# C (P6_3/mmc): volume per atom against biaxial strain in the (0001) plane

Which biaxial strain in the (0001) plane gives C (P6_3/mmc) a volume per atom of 9.13 Å³, within 0.03 Å³? This is found by calculation, with rev-vdW-DF2 in Quantum ESPRESSO. The available settings are -1.2, 0, +1.2 and +2.4 %, and no others.

The first run, at 0 %, gives 8.66 Å³. So far the result is too low. It is known that stretching a crystal usually gives it more volume. The search therefore moves to +1.2 %, which gives 8.88 Å³. The last two runs, joined by a straight line, point to about +2.6 %. The run is made at +2.4 %, the nearest setting, and gives 9.12 Å³. The result is within the tolerance. The search is complete after three runs.